Calculations with rev-vdW-DF2 in VASP 6.6.1 were used to determine the pressure at which CdSnO2 (P4mm) attains a volume per atom of 15.4 Å³, within 0.1 Å³. Only the settings 0, 1.5, 3 and 4.5 GPa are accessible in the present set of runs.

Starting from 1.5 GPa, we obtain 16.5 Å³.

At this stage the result was too high. It is known that pressure lowers the volume per atom, so 3 GPa was chosen next, giving 15.9 Å³.

At 4.5 GPa, the setting closest to the linear estimate of 4.3 GPa, the result is 15.4 Å³.

This lies within the tolerance, and the search for 15.4 Å³ ended after three runs.